At which share of Ga replaced by Al does Ga2AsP (P2_1/m) have a lattice parameter a of 6.806 Å, within 0.001 Å? To be answered by PET-OMAD-S calculations in UPET. Runs are available only at 0, 25, 62.5, 75 and 100 %.

Initial setting 25 %, result 6.802 Å. Too low. One run does not show the direction, so a second run at 0 %: 6.801 Å. The last step went the wrong way, so the next run is at 62.5 %. It gives 6.807 Å. The result is close enough to 6.806 Å. Search ends.

The runs so far are listed below in chronological order.

```
share replaced (%)  a (Å)
25                  6.802
0                   6.801
62.5                6.807
```